Which of 11 crystals that contain aluminium has a formation energy of -3.517 eV/atom, within 0.020 eV/atom? Candidates are calculated one at a time with PBEsol in SIESTA. From earlier calculations, the candidates have the following values of volume per atom:

```
candidate,structure,volume per atom (Å³)
Al2Sn,CdI2 type,20.5
Al2Ni2Cu3Ag,Pmm2,12.4
LuYAl2O6,I-42m,10.0
Al2Ga2Bi3As,Fmm2,29.8
Al3Ni2Ag,P4/mmm,13.2
TiAlCu,P3m1,14.4
Al7GaAg4,R3m,18.7
Al3Rh,Cu3Au type,14.3
AlGaInSb3,P3m1,31.3
AlIn3Bi2P2,R3m,30.2
TaAlCo2,P4/mmm,12.5
```

The choice is guided by earlier results for crystals that contain aluminium: a larger volume per atom there mostly comes with a higher formation energy. Starting with Al7GaAg4, the result is 0.018 eV/atom. Too high. A candidate with a smaller volume per atom is next, Al2Ni2Cu3Ag (12.4 Å³), which gives -0.200 eV/atom. Since the value is too high, the next candidate is LuYAl2O6, whose volume per atom is smaller (10.0 Å³). Result: -3.520 eV/atom. The crystal therefore meets the target -3.517 eV/atom, which completes the search.